### Determination of the share of I replaced by H at which NaI (rock salt) attains a given mean nearest-neighbour distance

Calculations with PBE in Quantum ESPRESSO are used to determine the share of I replaced by H at which the mean nearest-neighbour distance of NaI (rock salt) equals 3.1894 Å, within 0.0400 Å. Only a limited set of settings is available for the calculations, namely 0, 25, 50, 75 and 100 %.

The search is begun at 75 %, where 2.8473 Å is found. The value falls short of the target, but one run does not show which way to go. A further run at 50 % is made, and 3.0205 Å is obtained. If the last two points are joined by a straight line, the target is met at roughly 26 %. At 25 %, the nearest setting that can be used, the result is 3.1746 Å. Since this lies within the tolerance, no further run is needed.

A summary of all runs is given in the following table, arranged in the order in which they were made.

```
share replaced (%)  mean nearest-neighbour distance (Å)
75                                               2.8473
50                                               3.0205
25                                               3.1746
```